The goal is a volume per atom of 15.436 Å³, within 0.009 Å³, for Si2GeSnC2 (P3m1). The setting to adjust is the strain along [11-20] under uniaxial stress, and each run uses PBEsol in the unnamed code. You may choose from -0.8, 0, +0.8 and +1.6 %, and no other settings are possible.

Starting at 0 %, the result is 15.380 Å³. So far the result is too low, and it is known that stretching a crystal usually gives it more volume. The search therefore continues with +0.8 % and obtains 15.440 Å³.

With this, the result is within the tolerance and we stop after two runs. An interpolated setting for exactly 15.436 Å³ would be about +0.747 %.